## Adjustment of biaxial strain in the (0001) plane to reach the required minimum direct gap of GaBP2 (P3m1)

Objective: find the biaxial strain in the (0001) plane at which the minimum direct gap of GaBP2 (P3m1) reaches 1.00 eV, within 0.01 eV. Method: PBEsol calculations in VASP. The set of permitted settings is 0, +1, +2 and +3 %. Runs outside this set are not possible.

The first run, at +2 %, gives 0.81 eV. With the value too low and no direction yet known, the next setting is +1 %. Result: 0.90 eV.

By a linear estimate, the target lies at about −0.1 %. Running at the nearest available setting, 0 %, gives 1.00 eV. The target of 1.00 eV is met within tolerance, and the search stops here.